Finding the biaxial strain in the (100) plane at which Ge (P4_32_12) reaches the wanted extinction coefficient at 589 nm

I wanted to find the biaxial strain in the (100) plane at which Ge (P4_32_12) has an extinction coefficient at 589 nm of 3.075 (tolerance 0.020), so I ran VASP with r2SCAN at several settings. The settings available to me are -1.5, 0, +1.5 and +3 %, and nothing in between.

The first calculation was at 0 %. It came out at 2.999. The value was below the target. Since a single run doesn't show the direction, I made a second one at +3 %, which gave 3.213. From a linear estimate based on the last two results, the target should lie near +1.1 %. I ran the closest available setting, +1.5 %, and got 3.065. This is close enough to 3.075, and the search ended with that run.